Among 11 crystals that contain platinum, a crystal with a mean nearest-neighbour distance of 2.48 Å, within 0.02 Å, is sought. Each mean nearest-neighbour distance comes from a PBEsol calculation in VASP 6.6.1, done one candidate after another. Known values of mean atomic mass for all candidates are as follows.

| candidate | structure | mean atomic mass (u) |
|---|---|---|
| Fe4Ni3Pt | C2/m | 74.3 |
| Ni2Pt | I4/mmm | 104.2 |
| FeCoPt2B2 | Fmm2 | 87.8 |
| Pt5S4 | P2_1/c | 122.6 |
| ScPt3 | Cu3Au type | 157.5 |
| AlCuAgPt | Pmmm | 98.4 |
| MnFe2Ni6Pt3 | Pmm2 | 92.0 |
| In3Pt3Sn2 | Pm | 145.9 |
| MgGa3Pt | I4mm | 85.7 |
| AgAu3Pt | P1 | 178.8 |
| FeNi3Pt4 | P4mm | 126.5 |

In earlier results for crystals that contain platinum, crystals with a higher mean atomic mass mostly show a larger mean nearest-neighbour distance, and the candidates are chosen accordingly.

1. Starting with In3Pt3Sn2, the mean nearest-neighbour distance comes out as 2.71 Å.
2. Since the result is too high, Ni2Pt is chosen for its lower mean atomic mass (104.2 u). It gives 2.49 Å.

The search is complete, since this crystal's result is within the tolerance.